## Worked example: choosing from crystals that contain tin by maximum zone-centre phonon frequency without LO shift

The task is to find, among 10 crystals that contain tin, a crystal whose maximum zone-centre phonon frequency without LO shift is 677.40 cm⁻¹ within 30.00 cm⁻¹. Each candidate is calculated in turn with LAK, using VASP.

We start from the following table, which gives the known mean atomic mass of each candidate.

| candidate | structure | mean atomic mass (u) |
|---|---|---|
| Mg2Sn | antifluorite | 55.77 |
| SiGeSn2 | P3m1 | 84.53 |
| SnSiO4 | F-43m | 35.13 |
| SnO2 | rutile | 50.24 |
| Ca2TiSnO6 | Fm-3m | 34.27 |
| SnC | zinc blende | 65.36 |
| SnC7 | P-43m | 25.35 |
| SnO2 | P4_2/nmc | 50.24 |
| SnPbO3 | cubic perovskite | 74.78 |
| MgSnN2 | P3m1 | 42.76 |

Earlier results for crystals that contain tin show that those with a higher mean atomic mass mostly have a lower maximum zone-centre phonon frequency without LO shift. We use this to guide the choice.

Starting with SnSiO4, the calculation gives 1119.23 cm⁻¹.

Too high, so a higher mean atomic mass is wanted. We take SnC (65.36 u), which yields 564.17 cm⁻¹.

Drawing a straight line through the two most recent results, we expect the target near a mean atomic mass of 59.19 u. The closest remaining candidate is Mg2Sn, at 55.77 u, which yields 208.23 cm⁻¹.

This result for Mg2Sn runs against the rule of thumb, showing that other things besides the mean atomic mass matter. The search continues. To bring the value up, we move to MgSnN2, whose mean atomic mass of 42.76 u is lower. Its result is 669.10 cm⁻¹.

So this is the crystal we were seeking, and no further candidates need be examined.